Problem: find the pressure for which the lattice parameter a of Cr2MoCN2 (Amm2) equals 2.646 Å within a tolerance of 0.001 Å. Calculations use MACE-MPA-0 in MACE. Consider only 0, 2, 4 and 6 GPa, since runs at any other setting are not possible here.

At 0 GPa, the calculation yields 2.654 Å. The current result is too high. It is known that pressure usually shortens the lattice parameters. The search therefore moves to 4 GPa, which gives 2.646 Å. The tolerance is satisfied, and the search is complete.